At which biaxial strain in the (0001) plane does the minimum direct gap of SiGeO4 (P321) come to 3.628 eV, within 0.007 eV? We answer this with PBE calculations in GPAW. Calculations are only available at the following settings: -2.4, -1.6, -0.8 and 0 %.

We start at 0 %, which gives 3.525 eV.
A first run at the outermost setting gave a value that was too low. The only way to go from there is toward the other end, so we tried -0.8 % next and got 3.566 eV.
The last step helped but did not go far enough, so we move on to -2.4 %. The result there is 3.641 eV.
Since the target falls between the runs at -2.4 % and -0.8 %, the next run is at -1.6 %, in between. That gives 3.605 eV.
Neither -2.4 % nor -1.6 % gets within the tolerance of the target, although 3.628 eV sits between their results and the two settings are neighbours. The closer result belongs to -2.4 %, at 3.641 eV. Drawing a straight line between the two results, the target would be reached at about -2.11 %.